Locating a prescribed formation energy among crystals that contain titanium

The aim of this search is to find which of 15 crystals that contain titanium has a formation energy of -1.980 eV/atom, within 0.080 eV/atom. The formation energy is calculated for one candidate at a time with PBE in VASP. Earlier calculations provide the mean nearest-neighbour distance for every candidate, as set out in the following table.

\begin{tabular}{lrr}
\hline
candidate & structure & mean nearest-neighbour distance (Å) \\
\hline
TiNb2WO8 & Pm & 1.9984 \\
CsTi2InO6 & P4/mmm & 2.1085 \\
Ti2GeC & P6\_3/mmc & 2.2837 \\
Li2TiMoO6 & Pmm2 & 1.8213 \\
HfTi2PbO6 & P4/mmm & 2.0950 \\
NaLiTiCoO4 & Cm & 2.0439 \\
PbTiO3 & cubic perovskite & 2.1488 \\
TiNiSi2 & Pmn2\_1 & 2.4228 \\
ZrTiMoN3 & P3m1 & 2.1743 \\
HfTiO4 & P4/nbm & 1.9304 \\
Ti2HgC2 & P4mm & 2.1107 \\
TiTaSiC & R3m & 2.2909 \\
HfTi3N4 & Cmmm & 2.1524 \\
TiB2 & P6/mmm & 1.9611 \\
MgTiCu2O4 & C2/m & 1.8889 \\
\hline
\end{tabular}

Among crystals that contain titanium, earlier results indicate that a larger mean nearest-neighbour distance mostly goes with a higher formation energy. The selection of candidates is guided accordingly.

The search started from Ti2HgC2, for which the calculated formation energy is -0.005 eV/atom. Because the result is too high, a candidate with a smaller mean nearest-neighbour distance followed, namely Li2TiMoO6 with 1.8213 Å. The calculated value is -2.315 eV/atom. Joining the last two results by a straight line gives a mean nearest-neighbour distance of about 1.8633 Å for the target. Among those left, MgTiCu2O4 (1.8889 Å) is nearest, and its result was -2.004 eV/atom. This crystal meets the requirement, and the search is accordingly closed.